The question is which of 12 crystals of space group P4mm has a density of 6.01 g/cm³, within 0.10 g/cm³. We calculate the density one candidate at a time, with r2SCAN+rVV10 in VASP 6.6.1. The following table shows the mean atomic mass, which is known for every candidate.

| candidate | mean atomic mass (u) |
|---|---|
| ZnCdGeO3 | 50 |
| Ba2TiPbO6 | 63 |
| MgSnSe2 | 75 |
| GeSnO2 | 56 |
| ZnGeO2 | 43 |
| MgSnO2 | 44 |
| MgSnO3 | 38 |
| MgSnS2 | 52 |
| V2TeI2O | 83 |
| Nb2W2CN | 97 |
| Ge3Sn5O8 | 59 |
| ZnCdPbO3 | 72 |

In earlier results for crystals of space group P4mm, the mean atomic mass and the density mostly rise together: a higher mean atomic mass tends to come with a higher density. This informs which candidate we take.

1. For MgSnSe2, the first candidate, the density is 4.54 g/cm³.
2. Since the value is too low, we pick a candidate with a higher mean atomic mass. That is V2TeI2O, at 83 u, which yields 6.02 g/cm³.

So this is the crystal in question, and no further candidates need to be checked.